### Finding a crystal with a chosen longitudinal speed of sound among crystals of space group C2

This part records a search among 9 crystals of space group C2 for a longitudinal speed of sound of 4.762 km/s, within 0.100 km/s. Each candidate was calculated on its own with MACE-MPA-0 in MACE 0.3.16. Each candidate's volume per atom is known from earlier calculations and is given in the following table.

| candidate | volume per atom (Å³) |
|---|---|
| ZnCu2SiSe2S2 | 20.12 |
| Li4ZrTiO6 | 9.70 |
| ZnAg2SiSe2S2 | 23.21 |
| Ti7CrCN3 | 12.57 |
| ZrHf5O2 | 17.31 |
| ZnAu2SiSe2S2 | 23.00 |
| Mg2SiSnAs4 | 26.11 |
| Al2Cu2SeS3 | 19.63 |
| GaB6As | 10.78 |

I chose candidates using a trend from earlier results for crystals of space group C2. Within this group, a larger volume per atom is mostly accompanied by a lower longitudinal speed of sound. For the first candidate, Al2Cu2SeS3, I obtained 5.486 km/s. Too high. I picked ZnAu2SiSe2S2 next, with a larger volume per atom of 23.00 Å³, and obtained 3.118 km/s. A straight line through the last two results puts the target at a volume per atom of about 20.66 Å³. Of the candidates left, ZnCu2SiSe2S2 comes nearest with 20.12 Å³, and it gave 4.767 km/s. That matches the target of 4.762 km/s within the tolerance, which makes this crystal the one sought. The search took three runs.